Setting biaxial strain in the (0001) plane to obtain a target in-plane stress for Mn2TeSe (P-6m2)

This search looked for the biaxial strain in the (0001) plane that brought the in-plane stress of Mn2TeSe (P-6m2) to -0.6 GPa, with a tolerance of 0.1 GPa, using PBE in VASP 6.6.1. The set of settings at which runs could be made was restricted to -1.6, -0.8, +0.8 and +1.6 %.

Starting at +0.8 %, the calculated value was 0.7 GPa. Because more stretching needs more tensile stress, a result that was too high indicated which side to search next. The workflow ran -0.8 % and obtained -0.7 GPa. This met the tolerance, and no further runs were needed. In total, two runs were made. Interpolating between the runs, exactly -0.6 GPa would have been reached at about -0.686 %.